### Ti3Ta5C4 (P3m1): finding the strain along [0001] under uniaxial stress that gives a target volume per atom

The aim was a volume per atom of 13.38 Å³ for Ti3Ta5C4 (P3m1), within 0.01 Å³, by varying the strain along [0001] under uniaxial stress. Calculations used PBE in SIESTA. Only -1.5, -1, -0.5 and 0 % are available as settings for the runs.

The run at 0 % gives 13.49 Å³. It is known that stretching a crystal usually gives it more volume. The result so far was too high, so the next setting was -0.5 %. This gave 13.45 Å³.

The linear estimate is -1.37 %. The nearest setting we can use is -1.5 %. It gives 13.38 Å³. This lies within the tolerance, which ends the search after three runs.